The question here is which of 14 crystals of space group P4/mmm that contain indium has a transverse speed of sound of 1.1 km/s, within 0.1 km/s. We calculate the transverse speed of sound for one candidate at a time, using SevenNet-0 in SevenNet 0.13.0.

We start from results that are already available. Earlier calculations give the following values of mean nearest-neighbour distance for the candidates.

| candidate | mean nearest-neighbour distance (Å) |
|---|---|
| In2SbP | 2.922 |
| Y3InPN3 | 2.497 |
| In2TeSe | 3.064 |
| Ba2NbInO6 | 2.212 |
| Zr3AlIn2 | 3.033 |
| ZrInCN | 2.328 |
| ScInN2 | 2.304 |
| Y3InP3N | 2.739 |
| LiInO | 2.183 |
| CrInCN | 2.253 |
| LuGaIn2 | 3.170 |
| Sc3InN4 | 2.258 |
| NaInS | 2.708 |
| NaInO | 2.330 |

In crystals of space group P4/mmm that contain indium, as earlier results show, the transverse speed of sound mostly decreases as the mean nearest-neighbour distance becomes larger. This served as our guide in the search. We start with NaInO, which gives 2.3 km/s. To bring the value down, we take NaInS, which has a larger mean nearest-neighbour distance (2.708 Å). This gives 1.6 km/s. A linear estimate from the last two results gives a mean nearest-neighbour distance of about 2.978 Å. The closest remaining candidate is Zr3AlIn2, at 3.033 Å. It gives 1.7 km/s. The result for Zr3AlIn2 moved away from the target, against the rule of thumb, so the mean nearest-neighbour distance is not all that counts. We continue the search. To bring the value down, we take LuGaIn2, which has a larger mean nearest-neighbour distance (3.170 Å). This gives 1.1 km/s. That matches the target of 1.1 km/s, and the search stops after four runs.